### The formation energy of crystals that contain mercury and the search for a prescribed value

The aim is to identify, among 11 crystals that contain mercury, one with a formation energy of −0.8016 eV/atom within 0.0300 eV/atom. The candidates are calculated one after the other with WC in GPAW 26.7.0. The mean atomic mass of each candidate is already known and is listed in the table below.

```
candidate    structure  mean atomic mass (u)
ZnCdHgSe3         Imm2                102.55
CdHgS2          P6_3mc                 94.28
BeCd2HgSe4        Pmm2                 93.79
Mg3HgSe2S2        P3m1                 61.95
HgZnTe2           P3m1                130.29
Cd2HgF6          P-3m1                 59.93
Zn3HgSe2S2        P3m1                 77.35
HgPbTe2         P6_3mc                165.75
ZnCdHgTe3         Imm2                126.86
ZnHgS2          P6_3mc                 82.52
ZrHg3       Cu3Au type                173.25
```

The selection makes use of the observation, from earlier results for crystals that contain mercury, that a higher mean atomic mass is mostly accompanied by a higher formation energy.

As the first candidate, ZnCdHgTe3 is taken. Its formation energy comes out as −0.3013 eV/atom.

To lower the result, a crystal with a lower mean atomic mass is required, and ZnHgS2, with 82.52 u, is selected. It gives −0.4756 eV/atom.

Since the value exceeds the target, a candidate with a lower mean atomic mass is chosen, namely Cd2HgF6 (59.93 u). The calculation yields −1.9002 eV/atom.

A straight line through the last two results places the target at a mean atomic mass of about 77.35 u. Of the candidates left, Zn3HgSe2S2 comes nearest, with 77.35 u, and it gives −0.5832 eV/atom.

A linear estimate from the last two results puts the target at a mean atomic mass of about 74.46 u. The closest remaining candidate is Mg3HgSe2S2 (61.95 u), for which −1.0309 eV/atom is obtained.

It is expected, on the evidence of the completed runs and of the search rule, that the wanted crystal has a mean atomic mass between 61.95 u and 77.35 u. No untried candidate is found in this interval, so the search ends here. Of the crystals computed, Zn3HgSe2S2 came closest, with −0.5832 eV/atom.